**Worked exercise: searching films with (100) faces for a given density of states near the Fermi level**

Problem: which of 11 films with (100) faces has a density of states near the Fermi level of 0.419 states/eV per atom, within 0.040 states/eV per atom? We calculate the density of states near the Fermi level one candidate at a time, with PBEsol in GPAW. Earlier calculations give the mean nearest-neighbour distance of each candidate. The table below lists these values.

```
candidate        crystal structure                     film  mean nearest-neighbour distance (Å)
Si5Ge3C2(100)                 Imm2                    5.2 Å                                 2.10
Be3Ni(100)                  I4/mmm                    6.3 Å                                 2.17
ZrAg(100)                   P4/nmm                    6.9 Å                                 2.85
TaMoSi2Ge2(100)               C2/m                   16.3 Å                                 2.63
W2MoSi5Ge(100)                   –  12 Å, Ge at the surface                                 2.51
TiTa(100)                     Cmmm                    6.5 Å                                 2.73
Hf4CuAg(100)                  C2/m                   11.3 Å                                 2.82
Ir2RuSi6(100)               I4/mmm                    3.9 Å                                 2.37
RuB2(100)                     Pmmn                    5.7 Å                                 1.85
ScBSe3(100)                  I-4m2                    7.2 Å                                 2.20
BaRh2AsP(100)                 I4mm                    4.0 Å                                 2.47
```

We can use a trend found in earlier results for films with (100) faces. In these crystals, the density of states near the Fermi level is mostly higher where the mean nearest-neighbour distance is larger. That guides our choice.

A first calculation for RuB2(100) yields a density of states near the Fermi level of 0.362 states/eV per atom. This is too low. So we choose a crystal with a larger mean nearest-neighbour distance: Be3Ni(100), with 2.17 Å. It gives 0.430 states/eV per atom. The tolerance is met. We have found the crystal after two runs.